## Tuning the lattice parameter c of SiO2 (P4_12_12) by share of O replaced by C

For SiO2 (P4_12_12), we need the share of O replaced by C at which its lattice parameter c comes to 7.17 Å within 0.01 Å. We find it with r2SCAN runs in the unnamed code. We can run at 0, 3.12, 6.25 and 12.5 % only.

We start at 3.12 % and obtain 6.98 Å. This lies below the target. A second run at 12.5 % sets the direction and gives 7.17 Å. This lies within the tolerance of the target, so the search ends after two runs.